At what biaxial strain in the (001) plane does Ba2SrTi3O9 (Cm) have a strain normal to the plane of 0.158 %, within 0.030 %? Calculations with PBE in VASP answer this. The data cover the settings -1, -0.5, +0.5 and +1 % and no others.

The search begins at +1 %, with a result of -0.287 %. The value so far is too low. Since a crystal that is stretched in a plane usually gets thinner across it, the next setting is -0.5 %, on the side this points to. It gives 0.164 %. With that, the result lies within the tolerance, and the search stops after two runs. By interpolation, the setting for exactly 0.158 % is about -0.480 %.